The aim is to find the biaxial strain in the (100) plane at which SnO2 (rutile) has a minimum direct gap of 0.97 eV, to within 0.02 eV. The runs use PBEsol in Quantum ESPRESSO 7.5. We can only run the calculations at -1, 0, +1 and +2 %.

The search opens with a run at +2 %, which gives 0.73 eV. The value from the first run, made at the extreme setting, is too low. With only one direction left, we take 0 % next. The result is 0.92 eV. Right direction, but still short. Going on to -1 % gives 1.04 eV. The search stops here. The results for -1 % and 0 %, adjacent settings, enclose the target of 0.97 eV, but neither is close enough. We record 0 %, with 0.92 eV, as the closest, and estimate by linear interpolation that the target would be reached at about -0.4 %.